This workflow looks for the biaxial strain in the (0001) plane that brings the in-plane stress of GeTe (R3m) to 0.807 GPa, with a tolerance of 0.200 GPa. The calculations use r2SCAN in VASP. No run can be made at settings other than -2, -1, +1 and +2 %.

A first run is made at −1 %. It gives −0.934 GPa. The current result is too low. Since more stretching needs more tensile stress, the next setting is chosen on the side that corrects this, which is +2 %. It gives 1.794 GPa. A straight line through the last two runs reaches the target at about +0.9 %. The nearest available setting is +1 %, which gives 0.928 GPa. This result is within the tolerance, so the search ends here.